## Electron affinity among sheets that contain selenium

The question: which of 13 sheets that contain selenium has an electron affinity of 4.26 eV, within 0.10 eV? The electron affinity is calculated with r2SCAN in VASP, for one candidate at a time. Before these calculations, each crystal structure had been relaxed with PBEsol.

Below is the band gap for each candidate. These values come from earlier calculations.

| candidate | band gap (eV) |
|---|---|
| Sn2SeS | 1.3 |
| ScInSb4Se8Br2 | 1.4 |
| HfSn3Se6S2 | 0.6 |
| GaIn2Se3 | 2.2 |
| PbSe | 1.6 |
| P2Se3 | 2.1 |
| HfSe2 | 1.2 |
| SbAsTe2Se | 0.9 |
| Zr2Hf4Se7S5 | 1.0 |
| SnPbSeS | 1.4 |
| Zr2Se3S | 1.2 |
| GaSe | 2.3 |
| ZrPtSe4 | 0.3 |

Among sheets that contain selenium, a larger band gap mostly goes with a smaller electron affinity. We use this to choose the next candidate.

First up is GaIn2Se3, with a result of 3.74 eV. This is below the target. Next comes PbSe, whose band gap is smaller: 1.6 eV. It gives 2.92 eV. Against the rule of thumb, PbSe takes us further from the target. The band gap is clearly not the only factor. We keep going. A smaller band gap should bring the value up. So we try Zr2Hf4Se7S5, at 1.0 eV. The result is 5.11 eV. The result is above the target. We move to ScInSb4Se8Br2, with a larger band gap of 1.4 eV. Its result is 4.22 eV. This crystal meets the target of 4.26 eV. The search is complete.